We search 13 indium-doped crystals for one with a change in volume per atom of 3.69 % (to within 0.10 %), calculating candidates one by one with r2SCAN+rVV10 in the unnamed plane-wave code.

For each candidate, the distance to the site's neighbours is already known from earlier calculations:

| candidate | crystal structure | defect | mean distance to neighbours (Å) |
|---|---|---|---|
| Hf2SnSe3S3 | P3m1 | In-doped, cell of 36 atoms | 2.6203 |
| Cd2Sn2Sb3P | C2 | In-doped, cell of 32 atoms | 2.7466 |
| BP | zinc blende | In-doped, cell of 54 atoms | 2.3054 |
| Cu2SiS3 | Cc | In-doped, cell of 36 atoms | 2.4505 |
| SnBiSbTe4 | C2/m | In-doped, cell of 42 atoms | 3.1242 |
| PdS | P4_2/m | In-doped, cell of 32 atoms | 2.5678 |
| Zn2AlCuTe4 | I-42m | In-doped, cell of 40 atoms | 2.7855 |
| Si3Ge6SnPb2 | P31m | In-doped, cell of 36 atoms | 2.5745 |
| MgZnGeSnO6 | R3 | In-doped, cell of 40 atoms | 2.0970 |
| Ca2NiN2 | I4/mmm | In-doped, cell of 30 atoms | 1.9889 |
| Sr2SnO4 | Cmce | In-doped, cell of 28 atoms | 2.1101 |
| BaBBiS4 | P-1 | In-doped, cell of 42 atoms | 2.4353 |
| Hg3TeS2 | P3m1 | In-doped, cell of 24 atoms | 2.6087 |

For indium-doped crystals, earlier results suggest that the change in volume per atom is mostly smaller where the distance to the site's neighbours is larger, and the search follows this trend.

The first candidate is In-doped PdS, with a change in volume per atom of 2.22 %. Since the value falls short, we try In-doped BP, whose distance to the site's neighbours is smaller at 2.3054 Å. It gives 3.73 %. That matches the target of 3.69 %, so this is the crystal sought.